**Which biaxial strain in the (001) plane gives CaLi2GeO4 (I-42m) the wanted minimum direct gap**

PBEsol+D3 calculations in GPAW 26.7.0 are used to find the biaxial strain in the (001) plane that gives CaLi2GeO4 (I-42m) a minimum direct gap of 4.234 eV. A result within 0.010 eV counts as a match. The choice of setting is limited to 0, +1.5, +3 and +4.5 %.

At 0 %, the first result is 4.328 eV.

The search began at the end of the range. That first value was too high. So the remaining settings all lie on one side. Next comes +1.5 %, which gives 4.241 eV. That is within the allowed distance from 4.234 eV. The search is complete.